Locating the biaxial strain in the (010) plane at which PtMo (Pmma) attains a target product of resistivity and mean free path

We determine the biaxial strain in the (010) plane at which the product of resistivity and mean free path of PtMo (Pmma) reaches 9.17 ×10⁻¹⁶ Ω m² to within 0.03 ×10⁻¹⁶ Ω m², using PBEsol calculations in GPAW. The settings considered here are limited to 0, +0.75, +1.5 and +2.25 %.

The search begins at 0 %, where the value is 8.86 ×10⁻¹⁶ Ω m². The starting setting lay at the end of the available range and produced a value that was too low. Only settings on one side are thus admissible, and +0.75 %, tested next, gives 9.08 ×10⁻¹⁶ Ω m². The direction of the last step was correct but its size too small. Continuing to +1.5 % gives 9.23 ×10⁻¹⁶ Ω m². No admissible setting is found: +0.75 % and +1.5 % are neighbouring settings whose results bracket 9.17 ×10⁻¹⁶ Ω m², but neither lies within the tolerance. The nearest result, 9.23 ×10⁻¹⁶ Ω m², is obtained with +1.5 %, and a straight line between the two results reaches the target at about +1.20 %.

For reference, the complete set of runs is given below in order of execution.

| strain (%) | resistivity × mean free path (×10⁻¹⁶ Ω m²) |
|---|---|
| 0 | 8.86 |
| 0.75 | 9.08 |
| 1.5 | 9.23 |